Using Quantum ESPRESSO at the PBE level, we search for the pressure at which CdS (P6_3mc) attains a lattice parameter a of 4.187 Å, to within 0.002 Å. The search is restricted to the discrete settings 0, 0.5, 1 and 1.5 GPa.

Starting at 1.5 GPa, we obtain 4.164 Å. The result to date is too low. It is established that pressure usually shortens the lattice parameters, so the search continues with 1 GPa, for which a value of 4.175 Å is obtained. From a linear estimate through the last two points, the target should lie at roughly 0.45 GPa. At 0.5 GPa, the closest available setting, we obtain 4.188 Å. Agreement with 4.187 Å is thus achieved within the tolerance, concluding the search after three runs.